This record follows a search through 16 crystals of space group P-6m2 for a maximum zone-centre phonon frequency without LO shift of 524.61 cm⁻¹, within 10.00 cm⁻¹. Each candidate is calculated in turn with MACE-MPA-0, using MACE.

Before the search, we already know the mean atomic mass of each candidate, as listed below.

```
candidate,mean atomic mass (u)
Fe2SnPb,109.4
Cu2SnBi,113.7
La4P2Se3,94.9
NbCrC2,42.2
Ba6SiTeN2,100.8
LaGaGe,93.8
Cu4As2Se,69.0
SiGe,50.4
Lu2ScGaS6,65.7
Zr3MoN4,53.2
TaCrC2,64.2
GaSb2P3,67.7
LiScS2,29.0
Sr2Au2AsP,112.5
CdAu2Pt2Ge,161.5
K3ICl2,52.5
```

The choice is guided by what earlier results show for crystals of space group P-6m2: where the mean atomic mass is higher, the maximum zone-centre phonon frequency without LO shift is mostly lower.

First we calculate Cu4As2Se, which gives 290.33 cm⁻¹. Since the value falls short of the target, NbCrC2 was taken next because of its lower mean atomic mass of 42.2 u. The result is 524.69 cm⁻¹. This crystal is the one the search was for. It took two runs to find it.